The pressure is varied until the minimum direct gap of Sr2ZrTiO6 (Pmm2) equals 3.22 eV to within 0.01 eV. Each run is a calculation with r2SCAN in VASP. Calculations are available only at the following settings: 0, 2, 4, 6 and 8 GPa.

The search begins at 0 GPa, where the result is 3.30 eV. At the extreme setting used first, the computed value is too high. The remaining settings lie on a single side, and 2 GPa is taken next. It gives 3.22 eV. The result matches the target within the tolerance, and the workflow stops after two runs.